## Finding the pressure that gives MgAlGaSe4 (I-4) a chosen lattice parameter c

At which pressure does the lattice parameter c of MgAlGaSe4 (I-4) reach 10.6477 Å, within 0.0090 Å? We answer this with PET-MAD-S 1.6+D3(BJ) calculations in UPET. The setting must come from the list 0, 1, 2 and 4 GPa, as these are the only values at which a run is possible.

At 4 GPa, the starting point, the calculation yields 10.5616 Å. So far the value is too low. Given that pressure usually shortens the lattice parameters, the search turns to 1 GPa, where the calculation yields 10.6915 Å.

From a linear estimate through the last two points, the target lies at about 2.0 GPa. At 2 GPa, the closest available setting, the calculation gives 10.6421 Å. The result is close enough to the target of 10.6477 Å, so no further run is needed.